**Biaxial strain in the (0001) plane as a means of fixing the maximum zone-centre phonon frequency without LO shift of SiC (P6_3mc)**

This experiment determines, with PBE in VASP 6.6.1, the biaxial strain in the (0001) plane at which SiC (P6_3mc) has a maximum zone-centre phonon frequency without LO shift within 1.0 cm⁻¹ of 902.9 cm⁻¹. Only the settings -2.4, -1.6, -0.8 and 0 % are available for the calculations.

First setting: -2.4 %. Result: 920.0 cm⁻¹. The first run used an end setting of the range and its result was too high, so only settings on one side remain. The next is -0.8 %, which gives 902.3 cm⁻¹. That lies within the tolerance, and no further runs are needed.